The target was a density of states near the Fermi level of 0.71 states/eV per atom, with a tolerance of 0.01 states/eV per atom, and the candidates were 13 crystals of space group Pmmm that contain silicon. Each run used PBE in VASP 6.6.1 and covered a single candidate.

Before the search, we gathered the volume per atom of each candidate from earlier calculations:

| candidate | volume per atom (Å³) |
|---|---|
| TiTaSiGe | 15.9 |
| Zr2HfTaSi4 | 17.5 |
| HfTaSiGe | 17.3 |
| ZrTi2VSi4 | 15.1 |
| Ti3NbSi2Ge2 | 15.8 |
| Zr2TiVSi4 | 16.0 |
| Ti3TaSi2Ge2 | 15.8 |
| HfTi3Si4 | 15.4 |
| HfWSiGe | 16.6 |
| Ti3VSi2Ge2 | 15.1 |
| HfTaV2Si4 | 14.9 |
| TiVSi2 | 13.8 |
| Hf2NbMoSi4 | 16.4 |

The choice was guided by earlier results for crystals of space group Pmmm that contain silicon: among them, a larger volume per atom mostly came with a lower density of states near the Fermi level. For the first candidate, ZrTi2VSi4, the calculation gave 0.60 states/eV per atom. Since the value was below the target, the search moved to a smaller volume per atom with TiVSi2, at 13.8 Å³, which gave 0.71 states/eV per atom. This crystal fell within the tolerance, so the search was complete after two runs.